Which of 13 films that contain phosphorus has an ionisation energy of 4.9 eV, within 0.1 eV? To answer this, we run HSE06 calculations in VASP, one candidate at a time. We first relax all structures with PBEsol and then carry out the calculations on them. Earlier calculations give the band gap of each candidate, as listed below.

| candidate | crystal structure | film | band gap (eV) |
|---|---|---|---|
| AlBP2(11-20) | R3m | 8.8 Å | 1.2 |
| AlP(11-20) | wurtzite | 7.7 Å | 2.6 |
| Al3GaSb3P(010) | Cm | 4.2 Å | 2.1 |
| InP(10-10) | wurtzite | 10.8 Å | 1.8 |
| Al2GaP3(11-20) | P3m1 | 3.9 Å | 2.9 |
| ThHfAg2P2O2(100) | – | 8 Å, Hf at the surface | 0.8 |
| Ga5Sb3AsP(100) | – | 8 Å, P at the surface | 1.4 |
| GaInSbP(11-20) | P3m1 | 8.4 Å | 1.7 |
| In2AsP(11-20) | R3m | 10.6 Å | 1.5 |
| Ga2InSb2P(100) | I-4m2 | 4.3 Å | 1.1 |
| Al2Ga2InP5(100) | I-4m2 | 3.9 Å | 2.4 |
| AlGaInP3(11-20) | P3m1 | 9.9 Å | 1.7 |
| BiP(11-20) | R3m | 12.2 Å | 0.5 |

To choose the next candidate, I rely on earlier results for films that contain phosphorus: those with a larger band gap mostly have a higher ionisation energy. The first candidate is Al2GaP3(11-20), and its ionisation energy is 6.4 eV. Since the last value is too high, the next candidate is Ga2InSb2P(100), with a smaller band gap of 1.1 eV. We obtain 4.9 eV. The search stops here, after two runs, because this crystal meets the target closely enough.